Target: an electron affinity of 4.1 eV, within 0.1 eV. Candidates: 9 films with (111) faces. Each is calculated in turn with PBE in Quantum ESPRESSO 7.5. Earlier calculations give the band gap of each candidate:

```
candidate     crystal structure                    film  band gap (eV)
C(111)                  diamond        14.4 Å, H-capped           2.65
SrF2(111)              fluorite                  16.9 Å           6.38
PbF2(111)              fluorite                  13.8 Å           4.28
SrH2(111)              fluorite                  13.5 Å           1.44
BaCl2(111)             fluorite                   8.5 Å           5.31
Ag2O(111)                 Pn-3m                   5.6 Å           0.69
Cd3H2F4(111)                  –  10 Å, H at the surface           2.18
Ge(111)                 diamond         6.6 Å, H-capped           0.56
Cu2O(111)                 Pn-3m                   7.5 Å           0.56
```

For films with (111) faces, earlier results indicate that the electron affinity is mostly smaller where the band gap is larger. The search uses this to decide which candidate to try. SrH2(111) is calculated first. It gives 2.6 eV. Below the target. A smaller band gap is needed, so Ge(111) comes next, with 0.56 eV. Its result is 4.1 eV. This is the crystal searched for. The search ends.